Calculations at the MACE-MPA-0 level with MACE were used to find the pressure for which the lattice parameter a of ScAlO3 (R32) equals 5.04 Å to within 0.01 Å. No runs are possible at settings other than 0, 2, 4 and 8 GPa.

The search was started at 0 GPa, where 5.10 Å was found. The value obtained so far was too high. Since pressure usually shortens the lattice parameters, the search moved to 4 GPa, which gave 5.07 Å.

A linear estimate from the previous two runs suggests 8.0 GPa. Accordingly, 8 GPa was chosen as the nearest available setting, yielding 5.04 Å. The target of 5.04 Å is thus met within the tolerance, and the search was concluded after three runs.

The table below gives all of the preceding runs, arranged in the order of their execution.

```
pressure (GPa)  a (Å)
0                5.10
4                5.07
8                5.04
```